Runs with EAM in LAMMPS 22 Jul 2025 search for the pressure that brings the change in volume per atom of CoCuAu (P3m1) to -1.7 %, within 0.2 %. The available settings are 2.5, 5, 7.5 and 10 GPa, and nothing in between can be run.

Starting at 7.5 GPa yields -4.8 %. The value falls short of the target. To find the direction, a second run is made at 10 GPa. Result: -6.2 %. From the last two runs, a linear estimate gives roughly 2.0 GPa. 2.5 GPa is the nearest setting on offer, and it yields -1.7 %. Close enough to -1.7 %. The search stops after three runs.